**Matching a desired effective hole mass within a set of crystals of space group P3m1 that contain tellurium**

This search goes through 9 crystals of space group P3m1 that contain tellurium to find one with an effective hole mass of 0.16 mₑ within 0.02 mₑ. The calculations use GLLB-SC in GPAW, one crystal at a time. Structural relaxation had been done separately, with PBEsol, prior to the calculations reported here. For each candidate, the minimum direct gap is already known from previous calculations. The values are:

| candidate | minimum direct gap (eV) |
|---|---|
| Pb6Te3Se2S | 1.639 |
| Mg4TeSe3 | 3.530 |
| ZnCd3Te4 | 1.439 |
| MgCdHgTe3 | 0.901 |
| MgPb3Te2Se2 | 1.883 |
| MgCdTe2 | 2.409 |
| MgCd2Te2Se | 1.963 |
| MgZn5Te6 | 2.163 |
| ZnBeCd4Te4Se2 | 1.036 |

Since earlier results for crystals of space group P3m1 that contain tellurium show that a larger minimum direct gap mostly goes with a larger effective hole mass, the minimum direct gap serves as a guide in this search.

For Pb6Te3Se2S, the first crystal calculated, the result is 0.62 mₑ.

The result lies above the target. We therefore move to a smaller minimum direct gap and calculate MgCdHgTe3 (0.901 eV), which yields 0.16 mₑ.

This crystal is the one sought, and the search ends with two runs in total.